We search 13 crystals of space group R-3m that contain oxygen for a density of 4.6 g/cm³, within 0.2 g/cm³, calculating one candidate at a time with r2SCAN in GPAW 26.7.0.

What we know beforehand is the mean atomic mass of every candidate, listed here:

```
candidate   mean atomic mass (u)
CuRhO2                      49.6
CoPtO2                      71.5
CuAuO2                      73.1
Ca3As2O8                    30.6
CoAgO2                      49.7
Sc3Zn2InO8                  36.3
K2MgC2O6                    20.2
ZrNbO4                      41.4
Ti3Zn2O8                    31.0
Zn2Al3InO8                  32.5
Cu2H3BrO3                   28.7
MgGeO2                      32.2
ZrHfO4                      55.6
```

Earlier results for crystals of space group R-3m that contain oxygen show that those with a higher mean atomic mass mostly have a higher density, and we use this to guide the choice of the next candidate.

1. For the first candidate, CuRhO2, the calculation gives 6.9 g/cm³.
2. Since the result is above the target, we turn to a crystal with a lower mean atomic mass, namely Zn2Al3InO8 (32.5 u). It gives 5.3 g/cm³.
3. A linear estimate based on the last two results gives a mean atomic mass of about 25.0 u, and Cu2H3BrO3, with 28.7 u, is closest among the remaining candidates. Its result is 4.3 g/cm³.
4. Drawing a straight line through the last two results, we expect the target near a mean atomic mass of 29.8 u. The closest remaining candidate is Ca3As2O8 (30.6 u), which yields 4.0 g/cm³.
5. The result for Ca3As2O8 moved away from the target, against the rule of thumb, so the mean atomic mass is not all that counts. The search continues nonetheless. Since the result is below the target, we turn to a crystal with a higher mean atomic mass, namely MgGeO2 (32.2 u). It gives 4.7 g/cm³.

This crystal satisfies the target of 4.6 g/cm³, which ends the search.